We looked for a crystal among 12 point defects in crystals that contain nitrogen whose substitution energy is 3.862 eV, with a tolerance of 0.300 eV. Each candidate was calculated in turn with PBEsol in VASP 6.6.1. For each candidate, the change in volume per atom is known from previous calculations:

| candidate | crystal structure | defect | change in volume (%) |
|---|---|---|---|
| AlBN2 | Pm | C-doped, cell of 32 atoms | 2.02 |
| TiSi5N8 | Pm | C-doped, cell of 28 atoms | 1.07 |
| Hf2Ti2CN3 | P4/mmm | O-doped, cell of 32 atoms | 0.03 |
| YScGaN3 | P3m1 | Si-doped, cell of 24 atoms | -2.25 |
| Nb2MoN3 | P-6m2 | B-doped, cell of 24 atoms | 0.86 |
| TaWMoN3 | P3m1 | C-doped, cell of 24 atoms | 0.13 |
| Ti2Nb2CN3 | I4/mmm | Pb-doped, cell of 32 atoms | 3.10 |
| TaWCN | Pmm2 | P-doped, cell of 32 atoms | 2.52 |
| B4PN3 | Pmm2 | Te-doped, cell of 32 atoms | 3.94 |
| Zr3CN2 | P-3m1 | Pb-doped, cell of 24 atoms | 3.46 |
| HfTaNb2N4 | P3m1 | S-doped, cell of 32 atoms | 2.92 |
| Hf2TiCN2 | P3m1 | B-doped, cell of 24 atoms | 0.97 |

To pick candidates, we used a trend from earlier results for point defects in crystals that contain nitrogen. There, a larger change in volume per atom mostly comes with a higher substitution energy. We started with Pb-doped Zr3CN2, which gives 6.747 eV. This is higher than we want, so we went to C-doped AlBN2, whose change in volume per atom of 2.02 % is smaller. We get 3.711 eV. So this is the crystal we were looking for.